At which biaxial strain in the (001) plane does the volume per atom of NaNiO2 (C2/m) reach 9.88 Å³, within 0.02 Å³? Calculations with PBEsol in VASP are used to answer this. Calculations are available at -1.5, -0.75, 0, +0.75 and +1.5 % and at no other settings.

We begin at +1.5 %, where the calculation yields 9.97 Å³. With the current result too high, the next step follows from the fact that stretching a crystal usually gives it more volume. That step is 0 %, and its value is 9.78 Å³.

Drawing a straight line through the two latest points, one expects the target at roughly +0.79 %. At +0.75 %, the nearest setting available, the calculation gives 9.88 Å³. That is close enough to the target of 9.88 Å³, so no further run is needed.

In the table below, the runs are listed once more, in the order in which they were performed.

```
strain (%)  volume per atom (Å³)
1.5                         9.97
0                           9.78
0.75                        9.88
```